## Si5C (P2/m): finding the biaxial strain in the (001) plane that gives the wanted volume per atom

At which biaxial strain in the (001) plane does the volume per atom of Si5C (P2/m) reach 15.95 Å³, within 0.03 Å³? I answered this with PBEsol calculations in VASP. I have -2.25, -1.5, -0.75 and 0 % to choose from when setting up runs, and nothing in between.

The first run, at −2.25 %, gives 15.75 Å³. The result so far is too low. Since stretching a crystal usually gives it more volume, I moved to −1.5 %, which gives 15.94 Å³. That is close enough to 15.95 Å³, so I ended the search here.